The question here is at which biaxial strain in the (010) plane the band gap of BN (Fmm2) reaches 4.825 eV, within 0.020 eV. It is answered with G0W0@PBE calculations in VASP. The geometries are taken from an earlier relaxation carried out with rev-vdW-DF2. Calculations for this entry are available only at 0, +1.5, +3 and +4.5 %.

At 0 %, the starting point, the calculation yields 4.958 eV. Too high at the extreme setting, so the next run moves inward. At +1.5 % the result is 4.830 eV. With this the result falls inside the tolerance, so no further runs are needed.